## Crystals of space group Pmmm: picking a crystal with the desired longitudinal speed of sound

There are 8 crystals of space group Pmmm to choose from, and the goal is a longitudinal speed of sound of 5.4 km/s within 0.1 km/s. Candidates are calculated in turn with PET-OMAD-S in UPET. For each candidate, the volume per atom from earlier calculations is as follows.

\begin{tabular}{lr}
\hline
candidate & volume per atom (Å³) \\
\hline
W2SiGeO8 & 10.042 \\
YNbB4 & 10.265 \\
YTaB4 & 10.177 \\
Ti2NbVSi4 & 14.170 \\
Ti2TaNbSi4 & 14.973 \\
ZrHfTi2Si4 & 15.718 \\
YVB4 & 9.681 \\
Al5Ru & 14.881 \\
\hline
\end{tabular}

Among crystals of space group Pmmm, a larger volume per atom has mostly gone with a lower longitudinal speed of sound in earlier results, so the next candidate is chosen accordingly.

Starting with YVB4, the calculated longitudinal speed of sound is 8.6 km/s.

The last result lies above the target. Going to a larger volume per atom, the choice is Ti2TaNbSi4 with 14.973 Å³, giving 5.8 km/s.

That is too high, so the next pick has a larger volume per atom: ZrHfTi2Si4, with 15.718 Å³. It gives 5.4 km/s.

The value is acceptably close to 5.4 km/s, which makes this crystal the answer.